The question is which biaxial strain in the plane normal to [001] brings the energy above the undeformed crystal of CsSnI3 (cubic perovskite) to 14 meV/atom, within 1 meV/atom. Calculations with PBE in the unnamed plane-wave code answer it. The set of possible settings is limited to -3, -2.4, -1.8, -1.2 and -0.6 %.

Run one is at -0.6 %. It gives 1 meV/atom. So far the result is too low. Since the energy rises as the crystal is deformed further, the next setting is -1.8 %. It gave 5 meV/atom. The direction was right, the step too short. So the search continues to -3 %. The result is 14 meV/atom. This is close enough to 14 meV/atom. The search is complete.